# Selecting from crystals that contain sulfur by mean nearest-neighbour distance

We seek, among 12 crystals that contain sulfur, a crystal whose mean nearest-neighbour distance is 2.21 Å to within 0.02 Å. Each candidate is calculated in turn using PET-OMat-S in UPET 0.3.1.

Known values of the mean atomic mass for the candidates are as follows.

| candidate | mean atomic mass (u) |
|---|---|
| CsGaS2 (C2/c) | 67 |
| ZrSnS4 (P-4m2) | 56 |
| NiS (Cmc2_1) | 45 |
| ZnCdHg2S4 (P3m1) | 88 |
| Mg8Te3SeS4 (P3m1) | 49 |
| V4GeS8 (F-43m) | 41 |
| LuMo6S8 (R-3) | 67 |
| Al4SiGeS10 (Pmn2_1) | 33 |
| Pt2SeS (P4_2) | 125 |
| Mg4ZnTe3S2 (R3m) | 61 |
| CaBe2CS (P3m1) | 20 |
| YS (zinc blende) | 60 |

For crystals that contain sulfur, earlier results indicate that the mean nearest-neighbour distance is mostly larger where the mean atomic mass is higher. The choice of candidates follows this trend. The first candidate is Mg8Te3SeS4. Its mean nearest-neighbour distance comes out as 2.54 Å. The result exceeds the target. We therefore choose CaBe2CS, whose mean atomic mass is lower (20 u), and obtain 2.03 Å. A straight line through the last two results puts the target at a mean atomic mass of about 30 u. Of the remaining candidates, Al4SiGeS10 comes nearest (33 u). It gives 2.22 Å. At 2.22 Å, Al4SiGeS10 fulfils the condition, and the search is complete after three runs.